Among 11 films with (11-20) faces that contain phosphorus, we look for one with an ionisation energy of 5.415 eV, within 0.030 eV, calculating the ionisation energy with revPBE in GPAW 26.7.0 for one candidate at a time. We used structures that had previously been relaxed with PBEsol.

For reference, the table below lists the band gap of each candidate, taken from earlier calculations.

\begin{tabular}{lrrr}
\hline
candidate & crystal structure & film & band gap (eV) \\
\hline
InBAsP(11-20) & P3m1 & 7.4 Å & 0.8 \\
MgCd2AsP(11-20) & P3m1 & 8.4 Å & 0.2 \\
Zn2PI(11-20) & R3m & 8.1 Å & 2.1 \\
Al2SbP(11-20) & P3m1 & 8.2 Å & 1.3 \\
AlGaSbP(11-20) & R3m & 8.2 Å & 0.9 \\
In3SbP2(11-20) & P3m1 & 6.5 Å & 0.5 \\
Ga2InSbP2(11-20) & P3m1 & 8.1 Å & 0.9 \\
Al2GaP3(11-20) & P3m1 & 5.8 Å & 0.4 \\
Ga2AsP(11-20) & P3m1 & 3.9 Å & 2.0 \\
In2AsP(11-20) & P3m1 & 4.2 Å & 2.0 \\
CdSiP2(11-20) & R3m & 3.9 Å & 1.4 \\
\hline
\end{tabular}

Among films with (11-20) faces that contain phosphorus, a larger band gap has mostly gone together with a higher ionisation energy in earlier results. This trend guides which candidate we try next.

1. For AlGaSbP(11-20), the first candidate, we obtain 4.941 eV.
2. To bring the result up, we pick a crystal with a larger band gap, namely Ga2AsP(11-20) (2.0 eV), and obtain 5.438 eV.

This is within the tolerance of the target value, so this crystal is the one we were looking for, found after two runs.